Sought: the share of I replaced by Cl that gives Cs2TiI5Br (I4mm) a lattice parameter a of 7.39 Å ± 0.01 Å. Method: LDA. Program: the unnamed code. Calculations are available only at 0, 20, 60, 80 and 100 %.

Run 1: 100 %, result 7.08 Å.

Run 1 was placed at a boundary setting and returned a value below the target. All remaining candidates lie on one side of it. The next run, at 60 %, returned 7.42 Å.

Runs at 60 % and 100 % enclose the target. The intermediate setting 80 % gives 7.39 Å.

This is within the tolerance of the target, and the search ends.

All runs described above are listed below in the order in which they were carried out.

```
share replaced (%)  a (Å)
100                  7.08
60                   7.42
80                   7.39
```